This search goes through 10 crystals of three elements to find one with a Young's modulus of 108 GPa, within 10 GPa. The Young's modulus is calculated for one candidate at a time, using PET-OMat-S in UPET 0.3.1.

We start from the volume per atom of the candidates, which earlier calculations have already provided.

| candidate | structure | volume per atom (Å³) |
|---|---|---|
| Ca2ZnBi2 | Ibam | 30.7 |
| MgHgS2 | R3m | 24.9 |
| Si3Ge5Sn2 | C2 | 24.7 |
| HfSn3C4 | P-43m | 16.5 |
| Mn2CdNi | P4/mmm | 14.9 |
| GeSnPb3 | Cm | 37.9 |
| TaNbP2 | Pmm2 | 16.1 |
| Nb3MoN4 | Pmm2 | 10.9 |
| MnSnO3 | R3c | 12.3 |
| In3AsP2 | P4mm | 23.0 |

To choose among the candidates, we lean on earlier results for crystals of three elements. In those, a larger volume per atom mostly came with a lower Young's modulus.

Our first calculation is for GeSnPb3. The result is 32 GPa. To bring the value up, we choose a crystal with a smaller volume per atom, namely Ca2ZnBi2 (30.7 Å³). The result is 37 GPa. That is too low. The next candidate, Si3Ge5Sn2, has a smaller volume per atom (24.7 Å³) and gives 100 GPa. This is close enough to the target of 108 GPa, so the search ends with this crystal after three runs.